### Finding the share of Zn replaced by Cd that gives Zn3Sb2P4 (P-43m) a chosen maximum zone-centre vibration frequency

Calculations with SevenNet-0 in SevenNet 0.13.0 are used to find the share of Zn replaced by Cd at which Zn3Sb2P4 (P-43m) has a maximum zone-centre vibration frequency of 207 cm⁻¹. A deviation of up to 4 cm⁻¹ is accepted. A run can be set up at 0, 33.3, 66.7 and 100 %, but not at any other setting.

At 0 %, the first value is 294 cm⁻¹. The result of the first run, taken at an end of the available settings, is too high. This leaves the settings on one side only. With 33.3 %, the calculation gives 260 cm⁻¹.

A straight line through the last two runs reaches the target at about 85 %. The nearest available setting is 100 %, which gives 208 cm⁻¹. That meets the target within the tolerance, so the search finishes with three runs.